## Finding a crystal with a chosen formation energy among crystals of space group R-3m

Among 11 crystals of space group R-3m, one with a formation energy of -1.761 eV/atom is wanted. Results within 0.060 eV/atom count as a match. The formation energy comes from PET-OMAD-S calculations in UPET, done for one candidate after another.

The following table gives the mean atomic mass of each candidate, which is already known.

\begin{tabular}{lr}
\hline
candidate & mean atomic mass (u) \\
\hline
Hf2W3N5 & 98 \\
YAlN2 & 36 \\
Cs2CdPbBr3Cl3 & 93 \\
HfTi & 113 \\
InTlS2 & 96 \\
Nb2WMo2 & 112 \\
Sc8AlInN10 & 32 \\
MgHfP2 & 66 \\
Sc2AlIn2N5 & 42 \\
Nb5CN4 & 53 \\
InAlN2 & 42 \\
\hline
\end{tabular}

Among crystals of space group R-3m, a higher mean atomic mass mostly goes with a higher formation energy. This is known from earlier results. It helps us choose the next candidate.

1. The first candidate is Hf2W3N5. Its formation energy comes out as -0.733 eV/atom.
2. Since the value is too high, the search moves to a lower mean atomic mass. The next candidate is InAlN2, with 42 u. It gives -0.488 eV/atom.
3. With InAlN2, the search moved in the wrong direction. This goes against the rule of thumb. Other things besides the mean atomic mass must matter. The next step follows. Since the value is too high, the search moves to a lower mean atomic mass. The next candidate is Sc8AlInN10, with 32 u. It gives -1.768 eV/atom.

The result lies within the tolerance. This crystal is the answer, found after three runs.